Using Quantum ESPRESSO with TPSS, a series of runs for VCoSi (half-Heusler) was made to locate the biaxial strain in the (001) plane that gives a band gap of 0.497 eV to within 0.008 eV. The geometries used here come from an earlier relaxation with r2SCAN. At 0, +1, +2 and +3 %, and at no other setting, runs could be performed.

The search begins at 0 %, where the result is 0.658 eV. At the outermost setting the value already exceeded the target, which leaves settings on one side only. Of these, +2 % is run next, with a result of 0.547 eV.

Next, +3 % is chosen as the available setting nearest to +2.9 %, where a straight line through the last two results meets the target. It gives 0.497 eV. This lies within the tolerance, so the search ends here.